To find which of 9 crystals of space group P2_1/c has a density of 3.042 g/cm³ within 0.200 g/cm³, candidates are calculated one at a time with MACE-MPA-0+D3(BJ) in MACE 0.3.16. For each candidate, the mean atomic mass is already known:

| candidate | mean atomic mass (u) |
|---|---|
| Y2ZrHgO6 | 57 |
| CaBeO4 | 19 |
| CaMgO4 | 21 |
| Ba2TaBiO6 | 76 |
| La2CdSnO6 | 60 |
| ZrS2 | 52 |
| Sr2TaBiO6 | 66 |
| NaNbCl6 | 41 |
| Ca2TaBiO6 | 57 |

For crystals of space group P2_1/c, earlier results suggest that the density is mostly higher where the mean atomic mass is higher. The choice of candidates follows this trend.

Starting with La2CdSnO6, the density comes out at 7.017 g/cm³. The result is above the target. The next candidate, CaMgO4, has a lower mean atomic mass of 21 u and gives 3.146 g/cm³. That matches the target of 3.042 g/cm³, and the search stops with this crystal.